The search covers 14 crystals of four elements. The goal is an effective electron mass within 0.010 mₑ of 0.255 mₑ, computed with PBE in GPAW for one candidate after another.

The table lists the minimum direct gap of each candidate, taken from earlier calculations.

```
candidate   structure  minimum direct gap (eV)
MgPbTeSe         P3m1                     1.83
GaIn2AsP2        Imm2                     0.34
CsPbBr2Cl      P4/mmm                     1.76
Ge3TeSeS         P3m1                     0.59
Zn5CdSe3S3       P3m1                     1.13
HfTi2Ge3O9     P4/mmm                     1.51
CaSn2PbO6       I-42m                     1.88
ZnCdPb6Se8       P2/m                     0.44
BaCa2AsP         P4mm                     1.84
YTlSeO           Pmm2                     1.38
YScGaN3          P3m1                     1.87
ZrHfTi2S8          Pm                     0.63
CaHfAl2O6         R32                     3.81
Be2InN2Cl       P-6m2                     0.84
```

The choice follows a trend from earlier results for crystals of four elements: where the minimum direct gap is larger, the effective electron mass is mostly larger as well.

The first calculation, for YTlSeO, gives an effective electron mass of 0.445 mₑ.

Since the value exceeds the target, we pick ZnCdPb6Se8, with a smaller minimum direct gap of 0.44 eV. Its result is 0.128 mₑ.

The last two results, joined by a straight line, point to a minimum direct gap of roughly 0.82 eV. Among those left, Be2InN2Cl is closest at 0.84 eV, and its result is 0.258 mₑ.

The result meets the target, so this crystal ends the search.